Which of the crystals of space group I4/mmm has the wanted effective electron mass

Here the question is which of 15 crystals of space group I4/mmm gives an effective electron mass of 0.246 mₑ. A deviation of 0.030 mₑ is allowed. The effective electron mass is calculated candidate by candidate, using PBE in CP2K. The structures came from an earlier relaxation. That relaxation used PBEsol. The band gap of every candidate is known from earlier calculations. Here they are.

| candidate | band gap (eV) |
|---|---|
| Li3IBr2 | 4.43 |
| Mg2ZnO3 | 2.36 |
| Al2GaN3 | 2.57 |
| Sr3Sc2S6 | 1.17 |
| Ba4ZrTiSn2O12 | 2.01 |
| Sc2GaN3 | 0.43 |
| Li2Ta2PbO7 | 2.27 |
| Ba3Zr2S7 | 0.42 |
| CaLi2Ta2O7 | 2.19 |
| Ba4As2O | 0.67 |
| Na5Li3F8 | 6.89 |
| Bi2SO2 | 0.78 |
| Cs2GePbI2Br4 | 0.62 |
| Y2TeO2 | 1.06 |
| Rb2HgO2 | 2.20 |

For crystals of space group I4/mmm, earlier results link two properties. When the band gap is larger, the effective electron mass is mostly larger. The search follows this trend.

Start with CaLi2Ta2O7. The calculation gives 0.436 mₑ.

This lies above the target. A smaller band gap should help. Sr3Sc2S6 is taken next, with a band gap of 1.17 eV. The result is 0.994 mₑ.

The result for Sr3Sc2S6 moved away from the target. This goes against the rule of thumb. So the band gap is not all that counts. The search goes on. We are above the target, so a crystal with a smaller band gap comes next. For Ba3Zr2S7, with 0.42 eV, the value is 0.238 mₑ.

This is the crystal we were looking for.